I search 13 films with (10-10) faces for a density of states near the Fermi level of 1.1 states/eV per atom, allowing 0.1 states/eV per atom. One candidate at a time, I compute the density of states near the Fermi level with PBE in GPAW.

Here is the mean nearest-neighbour distance of each candidate as known from earlier calculations.

\begin{tabular}{lrrr}
\hline
candidate & crystal structure & film & mean nearest-neighbour distance (Å) \\
\hline
Ti3CN2(10-10) & P-3m1 & 5.2 Å & 1.938 \\
NbVC2(10-10) & R-3m & 3.6 Å & 2.036 \\
CaGa2(10-10) & P6\_3/mmc & 7.8 Å & 2.874 \\
K(10-10) & P6\_3/mmc & 12.2 Å & 4.616 \\
ScHf3(10-10) & – & 11 Å, Sc at the surface & 3.089 \\
MoC(10-10) & NiAs type & 12.6 Å & 2.158 \\
Nb2C(10-10) & CdI2 type & 8.1 Å & 2.148 \\
Zr2CN(10-10) & R-3m & 3.8 Å & 2.140 \\
GaSn(10-10) & NiAs type & 7.6 Å & 2.748 \\
Ni2Ge3(10-10) & P-3m1 & 7.0 Å & 2.344 \\
WSiC2(10-10) & P6\_3mc & 8.1 Å & 1.897 \\
TaSiC2(10-10) & P6\_3mc & 13.9 Å & 1.938 \\
Sc2Pb(10-10) & – & 9 Å, Sc at the surface & 3.006 \\
\hline
\end{tabular}

In earlier results for films with (10-10) faces, the density of states near the Fermi level is mostly higher when the mean nearest-neighbour distance is larger. This tells me which candidate to try. I begin with TaSiC2(10-10) and get a density of states near the Fermi level of 0.3 states/eV per atom. The value is too low, so the next candidate is ScHf3(10-10), with a larger mean nearest-neighbour distance of 3.089 Å. It yields 1.1 states/eV per atom. This crystal is the answer, and I need no further candidates.